Here the target is a minimum direct gap of 3.3 eV, within 0.1 eV. There are 12 crystals that contain oxygen to choose from. We work through them one at a time with LDA in CP2K 2026.2.

Below is the mean nearest-neighbour distance for each candidate. These values come from earlier calculations.

```
candidate         mean nearest-neighbour distance (Å)
Al2O3 (Cmcm)                                    1.852
Ca4Bi2O (I4/mmm)                                2.651
In2SiGeO7 (Cm)                                  1.744
ScInSiGeO7 (P1)                                 1.739
Al3InO6 (R-3)                                   1.880
YAlO3 (I4/mcm)                                  1.940
GeCO4 (F-43m)                                   1.417
TiSn3O6 (P4/mmm)                                2.101
LaBiO3 (R3c)                                    2.281
Ge3SO6 (Cmcm)                                   1.748
NaSbO3 (R-3)                                    2.054
Zn2SnO4 (Imma)                                  1.998
```

Earlier work on crystals that contain oxygen helps here. In those crystals, the minimum direct gap mostly falls as the mean nearest-neighbour distance rises. So we pick candidates accordingly. The first candidate is In2SiGeO7. Its minimum direct gap comes out at 2.5 eV. This is below the target. Next comes GeCO4, whose mean nearest-neighbour distance is smaller: 1.417 Å. It gives 4.0 eV. That is too high. So we pick a crystal with a larger mean nearest-neighbour distance: ScInSiGeO7, whose mean nearest-neighbour distance is 1.739 Å. It gives 3.3 eV. That is the crystal we wanted. It took three runs.